Target: a maximum zone-centre phonon frequency without LO shift of 250.98 cm⁻¹ ± 30.00 cm⁻¹, sought among 17 crystals of space group Pmm2. Each candidate is a separate PET-MAD-S 1.6 calculation in UPET 0.3.1.

The candidates and their mean nearest-neighbour distances, as obtained in earlier calculations, are as follows:

| candidate | mean nearest-neighbour distance (Å) |
|---|---|
| Nb3AlPtMo3 | 2.572 |
| RbLaAl2Ge2 | 2.786 |
| VSnPbC | 2.236 |
| Hg4PTe2Br | 2.621 |
| Cu2AgPt | 2.588 |
| TaVN2 | 2.145 |
| Zn3Cd3SeS5 | 2.570 |
| LaPt2GePb | 2.727 |
| HfNb3N4 | 2.214 |
| Al5InP6 | 2.382 |
| GaInSbP | 2.525 |
| HfWO5 | 1.879 |
| HfTi2WO8 | 1.886 |
| ZnAg6Sn | 2.867 |
| ZnPbSeS | 2.568 |
| Al5InAs6 | 2.469 |
| AlGaPN | 2.066 |

Earlier results for crystals of space group Pmm2 show that those with a larger mean nearest-neighbour distance mostly have a lower maximum zone-centre phonon frequency without LO shift, and this guided the choice of candidates.

First candidate: HfTi2WO8, 936.16 cm⁻¹.

As the result exceeds the target, the next candidate has a larger mean nearest-neighbour distance. LaPt2GePb (2.727 Å) yields 221.63 cm⁻¹.

That matches 250.98 cm⁻¹ closely enough, so the search stops after two runs.